Exercise: find the thickness of a film with (001) faces for which the band gap of MgTa2O6 (P4_2/mnm) equals 2.624 eV to within 0.006 eV. We use PBEsol, as implemented in VASP. Only the settings 4.6, 9.2, 13.8 and 18.4 Å are available for the calculations.

We begin at 18.4 Å. The result is 2.641 eV.

The first setting lies at the end of the range. Its value is too high. So the search continues on the one side that is left, with 13.8 Å. This gives 2.627 eV.

That is close enough to 2.624 eV. No further run is needed.